### Selecting from crystals that contain tellurium by bulk modulus

One candidate at a time, calculations with Stillinger-Weber in LAMMPS 22 Jul 2025 determine the bulk modulus until one of 13 crystals that contain tellurium gives 45 GPa within 1 GPa. The following table gives the volume per atom of each candidate from earlier calculations.

| candidate | volume per atom (Å³) |
|---|---|
| Cd4TeSeS2 (P-4m2) | 27.629 |
| Zn10TeSe3S6 (P1) | 21.735 |
| Cd4HgTe4Se (P1) | 32.615 |
| Hg10TeSe8S (Cm) | 28.328 |
| Zn3HgTe4 (Cm) | 29.618 |
| ZnCd2HgTe4 (P-4m2) | 32.406 |
| Zn4TeSe2S (P1) | 23.565 |
| Zn4Cd4Te5S3 (P3m1) | 27.261 |
| ZnCd2TeS2 (Imm2) | 25.907 |
| ZnCd3Te3Se (Amm2) | 30.899 |
| Zn4Te3Se (P3m1) | 26.922 |
| ZnCd7TeSe3S4 (Pm) | 26.320 |
| Cd4TeS3 (P-4m2) | 26.890 |

The search relies on a trend from earlier results for crystals that contain tellurium: where the volume per atom is larger, the bulk modulus is mostly lower.

The first result, for ZnCd2TeS2, is 65 GPa.

The value is too high, so ZnCd3Te3Se, with a larger volume per atom of 30.899 Å³, comes next and gives 47 GPa.

The last two results, joined by a straight line, point to a volume per atom of about 31.454 Å³. ZnCd2HgTe4 (32.406 Å³) lies nearest and gives 45 GPa.

This matches the target of 45 GPa, and the search ends after three runs.